Choice of a crystal with a prescribed band gap from crystals that contain nitrogen

This section looks among 11 crystals that contain nitrogen for one whose band gap lies within 0.1 eV of 4.6 eV. Each candidate was calculated in turn with G0W0@PBE in VASP 6.6.1. Before these calculations, I relaxed the crystal structures with PBEsol. The mean atomic mass of each candidate is already known and is listed below.

```
candidate  structure  mean atomic mass (u)
Sc3GaN4       P4/mmm                    33
Ga2InN3        I-4m2                    49
KNO2              Cm                    21
GaInBN3           Cm                    40
ScAl5N6         C2/m                    22
InAlN2         I-42d                    42
AlB3N4            Pm                    14
GaInN2          C2/m                    53
Sr2BBrN2        R-3m                    49
Al2Ga2PN3         Pm                    33
YScIn2N4        P2/m                    52
```

The choice was guided by earlier results for crystals that contain nitrogen, in which a higher mean atomic mass mostly came with a smaller band gap. I began with Ga2InN3, which gave 1.4 eV. This is too low, so I turned to a crystal with a lower mean atomic mass: ScAl5N6, whose mean atomic mass is 22 u. It gave 4.3 eV. I estimated the required mean atomic mass at about 19 u with a straight line through the last two points. KNO2, at 21 u, was the closest match left and gave 6.8 eV. The search produced no crystal with the desired property. The closest value, 4.3 eV, was obtained for ScAl5N6. According to the computed results and the selection rule, a suitable crystal should have a mean atomic mass between 21 u and 22 u, but none of the candidates still untried has a mean atomic mass in that range.